We are given 8 crystals of two elements and need one with a bulk modulus of 299 GPa, to within 9 GPa. Candidates are calculated one by one using r2SCAN+rVV10 in VASP.

From earlier calculations we already have the volume per atom for every candidate:

| candidate | structure | volume per atom (Å³) |
|---|---|---|
| Cu2O | Pn-3m | 12.74 |
| HfO2 | fluorite | 10.57 |
| SnS | rock salt | 24.14 |
| SiGe3 | P-4m2 | 21.99 |
| YN | NiAs type | 14.88 |
| NbB2 | P6/mmm | 9.32 |
| WS2 | P6_3/mmc | 18.06 |
| HC | P-3m1 | 6.31 |

To guide the choice, we use a trend from earlier results for crystals of two elements: those with a larger volume per atom mostly have a lower bulk modulus.

The first candidate is SiGe3, whose bulk modulus comes out as 82 GPa.

To bring the value up, the next candidate has a smaller volume per atom: NbB2 (9.32 Å³). It returns 299 GPa.

Here we have found the crystal in question, and no further run is needed.